Target ionisation energy in films that contain oxygen

Task: find which of 12 films that contain oxygen has an ionisation energy of 4.80 eV, within 0.10 eV. Ionisation energy calculated one candidate at a time with PBEsol in VASP 6.6.1.

Mean nearest-neighbour distance for each candidate, from earlier calculations:

```
candidate       crystal structure                    film  mean nearest-neighbour distance (Å)
SrNiO2(001)                  Cmcm                   7.4 Å                               2.0057
Cu2O(111)                   Pn-3m                   7.3 Å                               1.8307
HfGeO4(010)                P2_1/m                   5.8 Å                               1.8052
BaSeO3(010)                P2_1/m                   8.5 Å                               1.8976
ZnCdO2(010)                Pmc2_1                  18.0 Å                               2.0107
Li2AlGaO4(010)               C2/m                   7.1 Å                               1.8960
LuVO4(110)               I4_1/amd                   7.4 Å                               1.7915
Ca2PbO4(010)                 Pbam                   4.9 Å                               2.1743
Zn2SeO(110)                     –   8 Å, O at the surface                               2.0896
LuYO3(11-20)                 P3m1                   7.2 Å                               2.1219
TiO2(100)                       –  12 Å, O at the surface                               1.8448
HfO2(001)                  rutile                   4.8 Å                               1.9831
```

For films that contain oxygen, earlier results give a trend: where the mean nearest-neighbour distance is larger, the ionisation energy is mostly lower. The choice of candidates follows this.

SrNiO2(001) first. Result 3.40 eV. Below target, so smaller mean nearest-neighbour distance next: TiO2(100), mean nearest-neighbour distance 1.8448 Å, gives 6.08 eV. From the last two results, linearly, target at mean nearest-neighbour distance ≈ 1.9216 Å. BaSeO3(010) comes closest with 1.8976 Å and gives 6.01 eV. Above target, so larger mean nearest-neighbour distance next: HfO2(001), mean nearest-neighbour distance 1.9831 Å, gives 4.78 eV. That meets the target of 4.80 eV, so this crystal is the one looked for. Stopped after four runs.